Among 9 crystals that contain cadmium, a crystal with an effective electron mass of 0.06 mₑ ± 0.01 mₑ is sought. Candidates are calculated one by one with PW91 in GPAW. The crystal structures were relaxed beforehand with PBEsol.

The minimum direct gap of each candidate, known from earlier calculations, is listed below.

```
candidate          minimum direct gap (eV)
Al2CdS4 (I-4)                        2.994
CaZnCd2O4 (Amm2)                     0.611
Al2CdTe2Se2 (C2)                     1.602
Cd4SeS3 (P-43m)                      0.923
ZnCd2Te3 (Imm2)                      0.828
BeCd3Se2S2 (P3m1)                    0.922
Mg4ZnCdAs4 (Pm)                      0.549
Cd3PbTe2Se2 (Cm)                     1.264
Sr3CdF8 (C2/m)                       5.121
```

Earlier results for crystals that contain cadmium show that those with a larger minimum direct gap mostly have a larger effective electron mass. This guides the choice of candidates. The first candidate is Al2CdS4. Its effective electron mass comes out as 0.28 mₑ. The value is above the target. The next candidate, Cd3PbTe2Se2, has a smaller minimum direct gap (1.264 eV) and gives 0.23 mₑ. Since the result exceeds the target, the search turns to Mg4ZnCdAs4, whose minimum direct gap is smaller, at 0.549 eV. Its result is 0.06 mₑ. With 0.06 mₑ, Mg4ZnCdAs4 lies within the tolerance. The search ends after three runs.